At which strain along [010] under uniaxial stress does the transverse strain of TeH3CCl3 (P2_1/c) reach −0.529 %, within 0.070 %? We answer this with PET-MAD-S 1.6+D3(BJ) calculations in UPET. The available settings are -2, -1, +1 and +2 %, and no others can be used for a run.

We start at +1 % and obtain −0.306 %.

The value so far is too high. Since a crystal that is stretched in one direction usually shrinks across it, the next run uses +2 %, which gives −0.574 %.

With this, we are within the tolerance of the target, and no further runs are needed.

If we interpolate between the runs, the value of exactly −0.529 % falls at about +1.83 %.